**Required strain along [11-20] under uniaxial stress for a given minimum direct gap of WMoS4 (P-6m2)**

Goal: find the strain along [11-20] under uniaxial stress that brings the minimum direct gap of WMoS4 (P-6m2) to 1.61 eV within 0.01 eV, using r2SCAN+rVV10 calculations in VASP. I did not relax the structures in this step. They had been relaxed with PBE+D3(BJ) beforehand. My runs are limited to -2.4, -1.2, 0, +1.2 and +2.4 %.

Starting point: 0 %, with a result of 1.67 eV.

That is too high, and one run does not tell me which direction to go, so I tried +1.2 % next. It gives 1.61 eV.

This value is acceptable, and I stopped the search.